Which biaxial strain in the (100) plane gives Si3Ge9Sn4 (Cm) a volume per atom of 24.49 Å³ within 0.05 Å³? Runs with GFN1-xTB in tblite 0.8.0 answer this. Only the settings -3, -2, -1 and 0 % are available for runs.

The first run, at 0 %, gives 25.46 Å³.

The value so far is too high. Since stretching a crystal usually gives it more volume, the next setting is −2 %, which gives 24.81 Å³.

The last two runs, joined by a straight line, put the target near −3.0 %. At −3 %, the closest setting available: 24.49 Å³.

That matches 24.49 Å³ within tolerance, and the search stops here, after three runs.

Each run above, listed in sequence:

```
strain (%),volume per atom (Å³)
0,25.46
-2,24.81
-3,24.49
```